The density of SrTiO3 (cubic perovskite) is to be brought to 5.05 g/cm³, within 0.01 g/cm³. The required strain along [111] under uniaxial stress is found by runs with rigid-ion Morse, done in LAMMPS 22 Jul 2025. No settings other than -4.5, -3, -1.5 and 0 % can be used for the runs.

A first run at −4.5 % gives 5.18 g/cm³.

The present value is too high. The side to search is set by a known relation: stretching a crystal usually lowers its density. Accordingly −1.5 % is used. It yields 5.09 g/cm³.

A straight line through the last two runs reaches the target at about −0.2 %. The nearest available setting is 0 %. It gives 5.05 g/cm³.

This is within the tolerance, and the search ends.